The aim was to find which of 10 crystals of space group Ccce had a lattice parameter b of 12.4287 Å, within 0.0300 Å. The lattice parameter b was calculated with MACE-MPA-0 in MACE 0.3.16 for one candidate at a time.

The following table gives the mean atomic mass of each candidate, which was known before the search began.

```
candidate  mean atomic mass (u)
CuSn4                       108
PtPb4                       205
AuPb4                       205
In4Cu                       105
NiSn4                       107
PtSn4                       134
In4Au                       131
In4Pd                       113
AuGe4                        97
PdPb4                       187
```

Among crystals of space group Ccce, a higher mean atomic mass had been found mostly to go with a larger lattice parameter b in earlier results. The search made use of this trend. The first calculation, for NiSn4, yielded 11.7912 Å. Being too low, the result led to the choice of PdPb4, a crystal with a higher mean atomic mass of 187 u, which yielded 12.2439 Å. To raise the result, a candidate with a higher mean atomic mass was selected, namely PtPb4 (205 u). It gave 12.4327 Å. This crystal satisfied the requirement of 12.4287 Å, and the search closed after three runs.